Search among films with (0001) faces for a target maximum atomic spin moment

The maximum atomic spin moment of 14 films with (0001) faces is calculated one candidate at a time, with LDA in SIESTA, until one reaches 2.373 μB within 0.090 μB. The crystal structures had been relaxed with PBEsol before these calculations. Values of the density of states near the Fermi level, taken from earlier calculations, are listed for all candidates.

| candidate | crystal structure | film | DOS within 0.2 eV of the Fermi level (states/eV per atom) |
|---|---|---|---|
| Co(0001) | – | 10 Å, Co at the surface | 1.00 |
| CoRu(0001) | – | 9 Å, Co at the surface | 1.37 |
| VGe2(0001) | P6_222 | 6.6 Å | 1.01 |
| NiPdPt(0001) | – | 13 Å, Pd at the surface | 1.72 |
| NiPtIr(0001) | – | 13 Å, Ir at the surface | 1.75 |
| Co3Rh2(0001) | – | 10 Å, Rh at the surface | 1.51 |
| Co3Ir2(0001) | – | 10 Å, Ir at the surface | 1.33 |
| Fe2Ni(0001) | CdI2 type | 12.1 Å | 1.28 |
| Fe2Co3(0001) | – | 10 Å, Fe at the surface | 1.23 |
| NiPtRh(0001) | – | 13 Å, Rh at the surface | 1.58 |
| CoNi3(0001) | P6_3/mmc | 8.0 Å | 1.44 |
| Fe2O3(0001) | R-3c | 6.6 Å | 0.84 |
| NiPt2(0001) | – | 13 Å, Pt at the surface | 1.65 |
| Mn3Sn(0001) | P6_3/mmc | 4.2 Å | 1.62 |

Among films with (0001) faces, those with a higher density of states near the Fermi level have mostly had a smaller maximum atomic spin moment in earlier results, and the search uses this.

Starting with Fe2O3(0001) gives a maximum atomic spin moment of 3.443 μB. Too high. Next is a crystal with a higher density of states near the Fermi level: Fe2Co3(0001), at 1.23 states/eV per atom. It gives 2.287 μB. This meets the target within the tolerance, so the search ends here with this crystal.